Search among crystals that contain caesium for a wanted refractive index

We searched 8 crystals that contain caesium for one with a refractive index of 1.62, within 0.01, calculating the refractive index of each candidate in turn with PBEsol in VASP. Before the search began, we collected the band gap of each candidate from earlier calculations, as shown in the table.

| candidate | structure | band gap (eV) |
|---|---|---|
| Cs3NaF4 | Pm-3m | 4.390 |
| CsAgCl2 | Cmcm | 2.244 |
| Cs2AlAgF6 | Fm-3m | 3.356 |
| CsCuCl2 | P4/nmm | 1.508 |
| CsCdP3O6 | R3 | 3.149 |
| CsKSnCl6 | F-43m | 2.494 |
| CsPTeH2O3 | Cm | 2.666 |
| Cs2TeICl5 | I4mm | 2.090 |

Among crystals that contain caesium, earlier results indicated that the refractive index was mostly lower where the band gap was larger. The search was guided by this. We started with CsCuCl2, which gave 1.93. That was too high, so a crystal with a larger band gap came next: Cs2AlAgF6, whose band gap was 3.356 eV. It gave 1.61. This crystal met the requirement, and no further candidates were checked.